### Finding a target ionisation energy among films with (111) faces

In this part I wanted to find out which of 15 films with (111) faces has an ionisation energy of 4.8 eV, within 0.2 eV. I calculated the ionisation energy for one candidate at a time with PBE in Quantum ESPRESSO. I started from earlier calculations of the band gap, which I collected for all candidates in this table:

| candidate | crystal structure | film | band gap (eV) |
|---|---|---|---|
| RbNaS(111) | – | 9 Å, Na at the surface | 1.63 |
| Si(111) | diamond | 12.6 Å, H-capped | 1.00 |
| MgTe2(111) | Pa-3 | 12.3 Å | 0.72 |
| Cs2SnCl6(111) | Fm-3m | 18.6 Å | 2.70 |
| Sr3H4Cl2(111) | – | 10 Å, Cl at the surface | 2.14 |
| Sr3H4Br2(111) | – | 10 Å, Br at the surface | 2.08 |
| Rb2S(111) | antifluorite | 18.1 Å | 1.78 |
| SrF2(111) | fluorite | 13.5 Å | 6.36 |
| Cs2PbCl6(111) | Fm-3m | 12.5 Å | 1.53 |
| Cu2O(111) | Pn-3m | 12.4 Å | 0.47 |
| Li2O(111) | antifluorite | 5.3 Å | 2.85 |
| BaCl2(111) | fluorite | 12.8 Å | 5.32 |
| CaF2(111) | fluorite | 15.7 Å | 6.66 |
| BaF2(111) | fluorite | 18.0 Å | 6.11 |
| K2PtCl6(111) | Fm-3m | 5.8 Å | 2.13 |

Among films with (111) faces, a larger band gap mostly goes with a higher ionisation energy, according to earlier results. This helped me decide which candidate to try.

My first calculation was for Cs2PbCl6(111), with a result of 7.0 eV. This was too high, so I chose a crystal with a smaller band gap next: Cu2O(111), whose band gap is 0.47 eV. It gave 4.8 eV. This crystal matches the target of 4.8 eV within the tolerance, which ended my search.